A density of states near the Fermi level of 0.20 states/eV per atom, within 0.05 states/eV per atom, is sought among 10 crystals of space group Amm2. The density of states near the Fermi level of each candidate is obtained separately from a revPBE calculation in SIESTA 5.4.2. The crystal structures used here had been relaxed beforehand with PBEsol.

The mean atomic mass of every candidate is already known and is listed below.

| candidate | mean atomic mass (u) |
|---|---|
| Ta2W3CN4 | 98.15 |
| Pd3Pt3Si2Ge | 114.81 |
| Ga2W2BC | 88.32 |
| Mn3Co4Ni | 57.40 |
| In2W2BC | 103.36 |
| Mn2Fe5Ni | 55.97 |
| Fe3Co4Ni | 57.74 |
| MnWC2 | 65.70 |
| Al2W2BC | 74.08 |
| Hf3TiN2 | 101.89 |

Earlier results for crystals of space group Amm2 point to a tendency for the density of states near the Fermi level to be lower when the mean atomic mass is higher, and the search makes use of this.

Starting with Ga2W2BC, the calculation gives 0.44 states/eV per atom. To bring the result down, a crystal with a higher mean atomic mass is needed, and Ta2W3CN4, with a mean atomic mass of 98.15 u, gives 0.33 states/eV per atom. A linear estimate through the previous two points places the target at a mean atomic mass near 109.77 u. Of the untried candidates, Pd3Pt3Si2Ge with 114.81 u lies closest and comes out at 0.20 states/eV per atom. This meets the target of 0.20 states/eV per atom within the tolerance, so this crystal is the match, after three runs.